This section determines the thickness of a film with (110) faces that brings the minimum direct gap of AlN (zinc blende) to 2.76 eV, to within 0.04 eV, using LAK as implemented in VASP. The atomic positions and cell shapes were optimized in advance with another method, r2SCAN. Calculations are available only at the settings 4.7, 6.2, 7.8 and 9.3 Å.

A first calculation at 7.8 Å gives a value of 3.36 eV. A second point is needed, as the value is too high but one run cannot show which way to go. At 6.2 Å, the result is 3.27 eV. Since the previous step was in the right direction but too short, the search goes further, to 4.7 Å, where the result is 2.78 eV. Since this value is within the tolerance of the target value, no further runs are needed.